**Choosing the pressure for a wanted longitudinal speed of sound of ZnTe (zinc blende)**

Aim: find the pressure at which ZnTe (zinc blende) has a longitudinal speed of sound of 3.926 km/s, within 0.010 km/s, using PBEsol in Quantum ESPRESSO. Calculations can be done at 0, 1.5, 3 and 4.5 GPa and at no other settings.

Starting at 0 GPa gives 3.829 km/s. The opening run took the outermost setting and fell short of the target. This leaves a single direction open. Moving to 1.5 GPa gives 3.925 km/s. This meets the target of 3.926 km/s within tolerance, and no further runs are needed.